# Screening crystals of space group R-3m for a target linear thermal expansion coefficient at 300 K

Among 11 crystals of space group R-3m, a crystal with a linear thermal expansion coefficient at 300 K of 19.19 ×10⁻⁶/K, within 0.60 ×10⁻⁶/K, is sought. The candidates are calculated individually with PBEsol in VASP. The Debye temperature of each candidate is known from earlier calculations and is listed below.

| candidate | elastic Debye temperature (K) |
|---|---|
| Ba2CuBrO2 | 198.48 |
| NaLaO2 | 349.47 |
| Ba2SbCl | 163.56 |
| NaScO2 | 668.39 |
| Ba2BrN | 204.05 |
| InSbTe2 | 195.68 |
| NaYO2 | 494.96 |
| RbLuSe2 | 221.73 |
| YScIn2N4 | 533.09 |
| TiAl2B6 | 1027.72 |
| LiSbTe2 | 212.27 |

Earlier results for crystals of space group R-3m show that those with a higher Debye temperature mostly have a smaller linear thermal expansion coefficient at 300 K. This relation guides the choice of the next candidate.

The search starts with Ba2SbCl, and the result is 27.34 ×10⁻⁶/K. The value lies above the target. Moving to a higher Debye temperature, the next choice is NaYO2 (Debye temperature: 494.96 K), with the result 14.86 ×10⁻⁶/K. A straight line through the last two results puts the target at a Debye temperature of about 379.98 K. Of the remaining candidates, NaLaO2 comes closest (349.47 K), and it gives 19.24 ×10⁻⁶/K. This crystal therefore meets the requirement, and the search concludes after three runs.